Finding the strain along [110] under uniaxial stress that gives MgSiP2 (I-42d) a chosen minimum direct gap

We look for the strain along [110] under uniaxial stress at which MgSiP2 (I-42d) has a minimum direct gap of 1.370 eV. A result within 0.005 eV of this counts as a match. All runs use LDA in GPAW 26.7.0 with local orbitals. Before these calculations, the crystal structures had been relaxed with HSE06. The settings available to us are limited to -4.5, -3, -1.5 and 0 %, so the search has to stay within these values.

Our first calculation is at −1.5 %, and the result is 1.323 eV. So far the value is too low. To learn which way to move, we need a second point, and we take it at 0 %. The result is 1.260 eV.

A linear estimate from the last two runs puts the target at about −2.6 %. The nearest setting we can use is −3 %, which gives 1.373 eV. That result lies within the tolerance, and we can stop here. The search took three runs.